At which strain along [110] under uniaxial stress does the product of resistivity and mean free path of Pt (fcc) come to 3.602 ×10⁻¹⁶ Ω m², to within 0.006 ×10⁻¹⁶ Ω m²? We answer this question with r2SCAN calculations in the unnamed code. Runs may be carried out at -2.4, -1.6, -0.8 and 0 %, and at no other settings.

A first calculation at -0.8 % gives a value of 3.619 ×10⁻¹⁶ Ω m². This value is too high. One run alone cannot show which way to go, so we next calculate at -1.6 %, with the result 3.631 ×10⁻¹⁶ Ω m². A linear estimate from the last two results places the target near +0.33 %. We therefore run at 0 %, the nearest setting available, and obtain 3.591 ×10⁻¹⁶ Ω m². The search ends without a suitable setting. The results for -0.8 % and 0 %, which are adjacent settings, lie on either side of 3.602 ×10⁻¹⁶ Ω m², yet neither is within the tolerance. Of the two, 0 % comes closest, giving 3.591 ×10⁻¹⁶ Ω m². Interpolating linearly between them, one would reach the target at about -0.31 %.